Determination of the thickness of a film with (11-20) faces yielding a specified surface energy for TiMoN2 (P-6m2)

The question is at which thickness of a film with (11-20) faces the surface energy of TiMoN2 (P-6m2) comes to 2.043 J/m², within 0.005 J/m². It was answered by calculations with PBE using CP2K. Calculations can be performed only at the following settings: 4.3, 5.8, 7.2 and 8.7 Å.

The search was begun at 4.3 Å, where 2.145 J/m² was obtained.

Since the first run, at the outermost setting, gave too high a value, only one direction was left open. Accordingly, 5.8 Å was examined next, and 2.130 J/m² was obtained.

The last step went in the right direction but not far enough, so the next run was made further on, at 7.2 Å. It gave 2.095 J/m².

Since the last step approached the target without reaching it, the setting was moved further, to 8.7 Å, yielding 2.040 J/m².

This result is within the tolerance, so the search was concluded.

The calculations described above are collected in the table that follows, in the order in which they were made.

| thickness (Å) | surface energy (J/m²) |
|---|---|
| 4.3 | 2.145 |
| 5.8 | 2.130 |
| 7.2 | 2.095 |
| 8.7 | 2.040 |